Among 12 crystals of four elements, one with a minimum direct gap of 3.79 eV (tolerance 0.07 eV) is sought. Candidates are calculated one by one using PBE0@PBE in GPAW. Relaxation of the structures had been done separately with r2SCAN+D3(BJ).

The mean atomic mass is already known for all candidates and is listed as follows.

\begin{tabular}{lrr}
\hline
candidate & structure & mean atomic mass (u) \\
\hline
W4TeSe4S3 & Cm & 106.3 \\
ZrSnSe2S2 & P3m1 & 72.0 \\
Bi2Sb4Te3Se6 & C2/m & 117.4 \\
HfSn2SeS5 & P3m1 & 72.8 \\
Mg3Bi2S2Cl8 & C2/m & 55.9 \\
GaIn3TeSe3 & Pm & 97.3 \\
Mo4Te3SeS4 & Pm & 81.2 \\
W3MoTe2S6 & Pm & 91.3 \\
Bi2As4Te8Se & Cm & 121.2 \\
Bi3SbTe4S2 & Cm & 132.3 \\
HfPtSe2S2 & P3m1 & 99.3 \\
BiSb3Te3Se3 & Cm & 119.4 \\
\hline
\end{tabular}

In earlier results for crystals of four elements, mean atomic masses and minimum direct gaps mostly moved in opposite directions: a higher mean atomic mass, a smaller minimum direct gap. This trend guides the selection here.

W4TeSe4S3 is calculated first and gives 2.39 eV. The result is too low. ZrSnSe2S2, with a lower mean atomic mass (72.0 u), follows and gives 2.81 eV. Too low. Moving to a lower mean atomic mass, Mg3Bi2S2Cl8 (55.9 u) is calculated and yields 3.77 eV. That matches the target of 3.79 eV, so this crystal is the one sought. The search is complete after three runs.